### What biaxial strain in the (001) plane gives Cu3AgAs4S4 (Pm) the mean nearest-neighbour distance we want?

The question here is which biaxial strain in the (001) plane brings the mean nearest-neighbour distance of Cu3AgAs4S4 (Pm) to 2.285 Å, within 0.001 Å. We answer it with PBEsol calculations in GPAW. Results can be obtained for -3, -2, -1 and 0 % and nothing in between.

To begin with, a run at −2 % gives 2.272 Å. With the current value too low, we can use a simple physical fact. Stretching a crystal usually moves its atoms apart. Following this, the search moves to −1 % and obtains 2.278 Å. On a straight line through the last two points, the target sits at about +0.2 %. The closest setting available is 0 %, with a result of 2.285 Å. This is close enough to the target of 2.285 Å, and the search stops.